We determine the strain along [001] under uniaxial stress at which Cs2PtCl6 (Fm-3m) has a uniaxial stress of 0.11 GPa. The tolerance is 0.02 GPa. Calculations use PBE as implemented in SIESTA 5.4.2. Calculations are available only at -1.5, -0.75, +0.75 and +1.5 %.

At -1.5 %, the first calculation yields -0.15 GPa. The result to date is too low. The next step follows from the fact that more stretching needs more tensile stress. Setting +0.75 % gives 0.11 GPa. The target, 0.11 GPa, is thus met within the tolerance. In total the search took two runs.